Among 9 crystals of four elements, I looked for one with an effective electron mass of 4.2 mₑ within 0.1 mₑ, calculating the effective electron mass with PBEsol in Quantum ESPRESSO for one candidate at a time.

The minimum direct gap of every candidate is known from earlier calculations and is given in the following table.

| candidate | structure | minimum direct gap (eV) |
|---|---|---|
| Y2ScAg3O6 | C2/m | 2.5 |
| Sc2AlInN4 | P-4m2 | 1.8 |
| ZnCd5SeS5 | P2 | 1.0 |
| BaYSe2F | P4/mmm | 1.7 |
| TiSi2GeO8 | P3m1 | 4.7 |
| GaAsP2Se6 | P2_1 | 0.4 |
| KLaZr2O6 | Fm-3m | 2.7 |
| K2GePbO4 | C2 | 3.0 |
| LiAl4Cu3O8 | C2 | 1.4 |

Earlier results for crystals of four elements show that those with a larger minimum direct gap mostly have a larger effective electron mass. I used this trend to guide the choice of candidates. The search opened with GaAsP2Se6, which yielded 0.6 mₑ. The value falls short of the target. I therefore chose a candidate with a larger minimum direct gap, namely TiSi2GeO8 (4.7 eV), and obtained 4.2 mₑ. This crystal is therefore the one I was looking for.